At which biaxial strain in the (001) plane does the mean nearest-neighbour distance of LaCuSeO (P4/nmm) attain 2.4241 Å, within a tolerance of 0.0007 Å? This question is addressed by PBEsol calculations in CP2K 2026.2. The set of settings at which runs were possible comprises -2.4, -1.6, -0.8 and 0 % and no others.

The search starts at 0 % and returns 2.4383 Å.

The value obtained so far is too high. Since stretching a crystal usually moves its atoms apart, the next run used -0.8 %, which gave 2.4335 Å.

The straight line through the preceding two runs meets the target at roughly -2.37 %. At the nearest available setting, -2.4 %, the result is 2.4240 Å.

This falls within the tolerance, and the search is accordingly concluded.